## Tuning the lattice parameter a of SiSn (wurtzite) by pressure

I look for the pressure that gives SiSn (wurtzite) a lattice parameter a of 4.2537 Å, within 0.0040 Å. Method: LAK, run in VASP. I have no settings other than 0, 1, 2 and 4 GPa to work with.

At 0 GPa the result is 4.3001 Å. The value so far is too high. Since pressure usually shortens the lattice parameters, I moved to 2 GPa, which gave 4.2560 Å. This is within tolerance: 4.2560 Å at 2 GPa, after two runs.